## Minimum direct gap of MoTeO6 (P4/mbm) as a function of pressure

Which pressure gives MoTeO6 (P4/mbm) a minimum direct gap of 2.065 eV, to within 0.030 eV? Calculations with GLLB-SC in GPAW 26.7.0 are used to find out. Structural relaxation was carried out separately, with r2SCAN, prior to these calculations. Consider only 0, 5, 10, 15 and 20 GPa, since runs at any other setting are not possible here.

A first calculation at 5 GPa gives 1.788 eV. Too low. To learn which way to move, a second run follows at 15 GPa, giving 2.057 eV. The value is accepted. In total, two runs were made.